Finding the share of P replaced by As that gives GaIn5P6 (Pm) a set lattice parameter c

Question: at which share of P replaced by As does the lattice parameter c of GaIn5P6 (Pm) reach 10.111 Å, within 0.010 Å? Answered with LDA calculations in VASP. Calculations can be done at 0, 33.3, 50, 83.3 and 100 % only.

Initial setting 100 % gives 10.339 Å. The first run used a setting at one end of the available range, and its value came out too high. Only settings on one side remain, so the next run uses 83.3 %. It gives 10.267 Å. A straight line through the last two runs reaches the target at about 47 %. Nearest available setting: 50 %, giving 10.147 Å. From a linear estimate, the target lies at about 40 %. Running the nearest setting, 33.3 %: 10.110 Å. This is within the tolerance, so the search ends.